We require the biaxial strain in the (001) plane that brings the density of Sr3ZrTi2O9 (Cmmm) to 5.27 g/cm³ (tolerance 0.01 g/cm³). Runs were made with LAMMPS 22 Jul 2025 at the rigid-ion Morse level. Runs are limited to -2.25, -1.5, -0.75 and 0 %, and no intermediate settings are available.

A first calculation at 0 % yields 5.11 g/cm³.

With the current result too low, the search moves to −0.75 %, because stretching a crystal usually lowers its density. The new value is 5.17 g/cm³.

A straight line through the last two runs suggests −2.00 %. The nearest setting that can be used is −2.25 %, giving 5.27 g/cm³.

The value falls within tolerance, which concludes the search after three runs.